### Searching crystals of space group Pmc2_1 for a target formation energy

Our task is to find, among 8 crystals of space group Pmc2_1, a crystal with a formation energy of −2.250 eV/atom, within 0.040 eV/atom. Each candidate is calculated in turn with r2SCAN+D3(BJ)-ATM, using the unnamed code.

From earlier calculations we already know the volume per atom of each candidate, as listed in the following table.

```
candidate  volume per atom (Å³)
MgZnSe2                  24.215
ZnAlNO                   10.950
Zr2S3O                   15.876
AlCdNO                   12.654
MgZnS2                   20.879
MgZnO2                   11.715
MgZnTe2                  30.735
CaAlNO                   13.200
```

Within crystals of space group Pmc2_1, earlier results show that a higher formation energy is mostly found together with a larger volume per atom, and we let this guide the choice.

Our first choice is MgZnTe2, for which we obtain −0.772 eV/atom.

As the last result is too high, we pick MgZnO2, whose volume per atom of 11.715 Å³ is smaller, and find −2.272 eV/atom.

Since this is within the tolerance of the target, this crystal is the one we were looking for.